Calculations with PBE in VASP are used to search 9 point defects in crystals that contain aluminium. The target is a maximum gap near the Fermi level of 2.3 eV, with a tolerance of 0.1 eV. One candidate is calculated at a time.

We begin with known results. Earlier calculations provide the distance to the site's neighbours of each candidate, as listed below.

\begin{tabular}{lrrr}
\hline
candidate & crystal structure & defect & mean distance to neighbours (Å) \\
\hline
AlInP2 & P-4m2 & Cd-doped, cell of 32 atoms & 2.567 \\
ScAlN2 & P3m1 & 25\% Si & 1.823 \\
AlCuS2 & I-42d & Br-doped, cell of 32 atoms & 2.977 \\
AlBO3 & R-3c & 16.7\% P & 1.837 \\
AlGaIn2O6 & P-6m2 & Cd-doped, cell of 30 atoms & 2.302 \\
Al2GaN3 & Cm & Ge-doped, cell of 36 atoms & 1.986 \\
Al4In3As2P5 & Cm & Sb-doped, cell of 28 atoms & 2.716 \\
ScAlGaInS6 & R3 & Sn-doped, cell of 40 atoms & 2.631 \\
Al2GaInN4 & R3m & Sn-doped, cell of 32 atoms & 2.105 \\
\hline
\end{tabular}

Among point defects in crystals that contain aluminium, a larger distance to the site's neighbours mostly goes with a smaller maximum gap near the Fermi level. We use this to guide the search.

1. A first calculation, for Cd-doped AlGaIn2O6, gives a maximum gap near the Fermi level of 1.5 eV.
2. The result lies below the target. We therefore turn to a crystal with a smaller distance to the site's neighbours: ScAlN2 with 25% Si, at 1.823 Å. Its value is 2.3 eV.

With this result the target is met. The search ends here.